## Finding the pressure that gives CuSbC2O6 (R-3) a chosen lattice parameter c

We want to know at which pressure the lattice parameter c of CuSbC2O6 (R-3) comes to 15.93 Å, allowing a deviation of 0.03 Å. Calculations with PET-MAD-S 1.6 in UPET give the answer. Keep in mind that the settings are fixed in advance. Only 0, 1.5, 3 and 4.5 GPa can be used.

We start at 0 GPa. This gives 16.15 Å.

At this point the value is too high. It is known that pressure usually shortens the lattice parameters, so the search moves to 1.5 GPa. The result there is 15.94 Å. Since this is close enough to 15.93 Å, the search is complete.